From a set of 12 crystals of space group C2/c, a crystal with a volume per atom of 12.684 Å³, within 0.700 Å³, is to be found. For this, optB88-vdW calculations in CP2K are carried out on one candidate after another.

The candidates are listed below together with their mean atomic mass, which is known in advance.

| candidate | mean atomic mass (u) |
|---|---|
| ZrCl4 | 46.60 |
| SnO2 | 50.24 |
| KVSe2 | 62.00 |
| SnCl4 | 52.10 |
| TiCl4 | 37.93 |
| CO2 | 14.67 |
| GeO2 | 34.88 |
| Ta2O5 | 63.13 |
| HfCl4 | 64.06 |
| PdP2 | 56.12 |
| V2O5 | 25.98 |
| MgAg2 | 80.02 |

In earlier results for crystals of space group C2/c, the volumes per atom and mean atomic masses mostly rise together: a higher mean atomic mass goes with a larger volume per atom. The search draws on this.

1. The first crystal taken up is CO2, and its volume per atom is found to be 7.822 Å³.
2. Since the value falls short of the target, the next candidate should have a higher mean atomic mass. The calculation for V2O5, whose mean atomic mass is 25.98 u, gives 10.383 Å³.
3. On a linear estimate from the last two results, the target corresponds to a mean atomic mass of about 36.14 u. The nearest remaining candidate is GeO2, with 34.88 u. It gives 14.957 Å³.

No remaining candidate has a mean atomic mass in the range indicated by the search, from 25.98 u to 34.88 u, and the search is therefore closed. That range follows from the results so far together with the rule applied throughout. Of the crystals computed, GeO2 came closest, with 14.957 Å³.